Target Debye temperature: a search among crystals that contain antimony

Candidates: 10 crystals that contain antimony. Wanted: a Debye temperature of 232.2 K, tolerance 4.0 K. The Debye temperature is computed candidate by candidate with PET-OMat-S in UPET. Known mean nearest-neighbour distances from earlier calculations, listed by candidate:

| candidate | structure | mean nearest-neighbour distance (Å) |
|---|---|---|
| Al2Ga2Sb3As | R3m | 2.61 |
| Al3GaSb2As2 | Amm2 | 2.56 |
| TiCrSb | P-62m | 2.68 |
| In3Sb2P | I-4m2 | 2.75 |
| Ni3Sb4 | C2/m | 2.60 |
| Al2Ga2Sb3As | Fmm2 | 2.58 |
| Cs4Sb3AsP2 | Cm | 3.01 |
| AlGa2InSb4 | P-4m2 | 2.72 |
| TaAl2SbO8 | Cm | 1.88 |
| AlIn2Sb3 | Imm2 | 2.76 |

For crystals that contain antimony, earlier results link mean nearest-neighbour distance and Debye temperature. A larger mean nearest-neighbour distance mostly means a lower Debye temperature. The next candidate is chosen on that basis.

Starting candidate: TiCrSb, with 269.2 K. The result is above the target. AlIn2Sb3 has a larger mean nearest-neighbour distance (2.76 Å) and is tried next. It gives 204.9 K. Drawing a straight line through the last two results gives a mean nearest-neighbour distance of about 2.73 Å. AlGa2InSb4, at 2.72 Å, is the nearest candidate left. Its result is 228.7 K. The target was 232.2 K. This crystal meets it. No further candidates are needed.